Which of 12 crystals that contain phosphorus has a formation energy of -0.212 eV/atom, within 0.030 eV/atom? Calculations with PBEsol in VASP are run for one candidate at a time.

The table below lists the volume per atom for each candidate. These values come from earlier calculations.

```
candidate    structure  volume per atom (Å³)
AlIn3P4          P-4m2                  24.0
Al4Ga2P5N         P3m1                  18.8
Al8As5P3            Pm                  22.0
CdSiP2           I-42d                  20.9
Li2PbAsP          P4mm                  20.9
Al2InBiP2           Cm                  25.3
AlGaAsP             Cm                  21.5
Al5GaP3N3           Cm                  14.8
Cu6AsPO8           P23                  10.9
LaPS4              I-4                  20.5
BaPO3           P2_1/c                  17.3
Ca3Ag3SbAsP        P-6                  21.2
```

Earlier work on crystals that contain phosphorus links the volume per atom to the formation energy. Where the volume per atom is larger, the formation energy is mostly higher as well. This guides the selection.

The first candidate is AlIn3P4. Its formation energy comes out as -0.286 eV/atom. Too low a value calls for a larger volume per atom. The candidate Al2InBiP2, with 25.3 Å³, is calculated next and gives -0.213 eV/atom. With this result the sought crystal is found. The search is complete.